The question is at which biaxial strain in the (010) plane the in-plane stress of FeCo2NiB4 (Pm) reaches 6.5 GPa, within 0.7 GPa. Calculations with PET-OMat-S in UPET answer it. Calculations are available only at -2, -1, +1 and +2 %.

A first calculation at −2 % yields −8.5 GPa. At this point the value is too low. The relevant fact is that more stretching needs more tensile stress. This points to +1 % as the next setting. The run gives 3.1 GPa. Drawing a straight line through the last two results gives about +1.9 % for the target. The nearest setting available is +2 %. It yields 6.4 GPa. That meets the target of 6.5 GPa. No further runs are needed.